Among 10 crystals of space group P3m1, we searched for one with a minimum optical phonon frequency of 62 cm⁻¹, within 2 cm⁻¹, calculating one candidate at a time with UPET at the PET-MAD-S 1.6+D3(BJ) level. From earlier calculations, the volume per atom is available for all candidates. These values are listed below.

```
candidate   volume per atom (Å³)
CuAgBrCl                  23.788
CuBiAsCl                  26.780
TiPbN2                    16.689
BeCdSeS                   20.622
HfPbN2                    19.171
W2Mo2TeSe7                21.296
MgCdHgS3                  24.338
ZrPbN2                    19.507
Bi5SbTe6                  34.337
CsRbSnF6                  17.701
```

The choice among the candidates is guided by earlier results for crystals of space group P3m1, in which a larger volume per atom mostly came with a lower minimum optical phonon frequency.

Calculated first, Bi5SbTe6 has a minimum optical phonon frequency of 16 cm⁻¹.

Being too low, this led us to a candidate with a smaller volume per atom, namely MgCdHgS3 (24.338 Å³), for which the calculation gives 19 cm⁻¹.

With the result below the target, we turned to CsRbSnF6, whose volume per atom of 17.701 Å³ is smaller, and found 61 cm⁻¹.

This crystal is therefore the one that was looked for, and the search ends after three runs.